At which pressure does HfTi3O8 (C222) have a density of 5.350 g/cm³, within 0.020 g/cm³? We answer this question with PBEsol calculations in GPAW 26.7.0. The calculations are possible at 0, 4, 8, 12 and 16 GPa and at no other setting.

The search starts at 0 GPa, where the result is 5.173 g/cm³. So far the result is too low. We know that pressure raises the density. This points to 4 GPa, which yields 5.283 g/cm³. The last two runs suggest, by a straight line, that the target lies at about 6.4 GPa. We therefore run at 8 GPa, the closest available choice, and get 5.391 g/cm³. The target of 5.350 g/cm³ lies between the results for 4 GPa and 8 GPa, two neighbouring settings, but neither result falls within the tolerance. The closest is 8 GPa, with 5.391 g/cm³. A straight line between the two results reaches the target at about 6.5 GPa.